## A search of crystals of space group P3m1 for a given effective hole mass

The question in this section is which of 12 crystals of space group P3m1 has an effective hole mass of 1.087 mₑ, to within 0.040 mₑ. The effective hole mass was calculated one candidate at a time with PBE in VASP. The table below lists the band gap of each candidate, taken from earlier calculations.

```
candidate	band gap (eV)
Sc3In3B2N8	0.399
AlGa5As2P4	0.473
Al3InN4	1.325
CaZn2O3	1.144
GeSnC2	1.309
MgZn2CdSe4	0.895
Ga4As3P	0.424
Zn2CdTe3	0.703
CsAu3AsCl	0.633
Be3HgS4	1.036
Tl9SbAs2S9	1.360
Mg4GeSnO8	2.558
```

Earlier results for crystals of space group P3m1 show that those with a larger band gap mostly have a larger effective hole mass, and this was used to guide the choice of candidates.

The calculation for MgZn2CdSe4, the first candidate, gives 0.322 mₑ. Since the result is too low, I moved to GeSnC2, whose band gap is larger at 1.309 eV, and this gives 0.337 mₑ. The value is below the target, so the next candidate has a larger band gap. This is Al3InN4 (1.325 eV), which gives 0.715 mₑ. The result falls short of the target, so Tl9SbAs2S9 was chosen for its larger band gap (1.360 eV). It gives 1.063 mₑ. The result is within the tolerance of the target, which means this is the crystal being looked for. The search took four runs.